For ZrHfO4 (P-4m2), the pressure giving a lattice parameter a of 3.532 Å (within 0.003 Å) is determined by PBEsol calculations in VASP. Results can be obtained for 0, 3, 6, 9 and 12 GPa, but not for intermediate or other settings.

We start at 0 GPa and obtain 3.569 Å.

As the value is too high and pressure usually shortens the lattice parameters, the next run uses 3 GPa. The result is 3.555 Å.

A linear estimate from the last two runs gives about 7.9 GPa. The closest setting available is 9 GPa, which yields 3.530 Å.

With the target of 3.532 Å met within tolerance, no further run is needed. The search took three runs.